This memo describes a search among 13 crystals that contain arsenic for a crystal whose transverse speed of sound is 2.1 km/s, within 0.1 km/s. Each candidate is calculated in turn with PET-OMAD-S+D3(BJ) in UPET. The table below lists the mean nearest-neighbour distance of every candidate, taken from earlier calculations.

| candidate | mean nearest-neighbour distance (Å) |
|---|---|
| Al2BSbAs2 (I-4m2) | 2.330 |
| Ga5As3P2 (Imm2) | 2.360 |
| ZrRhAs (half-Heusler) | 2.589 |
| SbAsTe2Se (P2_1/m) | 2.823 |
| Ga4In4As7P (Pm) | 2.464 |
| Al4AsP3 (P-43m) | 2.364 |
| In5SbAs2P2 (I-4m2) | 2.590 |
| Al4As3P (P-43m) | 2.392 |
| Ir2SbAsS2 (P2_1) | 2.375 |
| B5SbAs2P2 (I-4m2) | 2.024 |
| In4As3P (Amm2) | 2.567 |
| Al5In3As4P4 (P1) | 2.408 |
| Al5As2P3 (R3m) | 2.365 |

Earlier results for crystals that contain arsenic show that those with a larger mean nearest-neighbour distance mostly have a lower transverse speed of sound. This guides the choice of candidates.

1. First, ZrRhAs is calculated, giving 2.8 km/s.
2. That is too high. A candidate with a larger mean nearest-neighbour distance is needed, so SbAsTe2Se (2.823 Å) comes next and gives 1.8 km/s.
3. That is too low. A candidate with a smaller mean nearest-neighbour distance is needed, so In5SbAs2P2 (2.590 Å) comes next and gives 2.1 km/s.

With this result, the search for a crystal near 2.1 km/s is complete.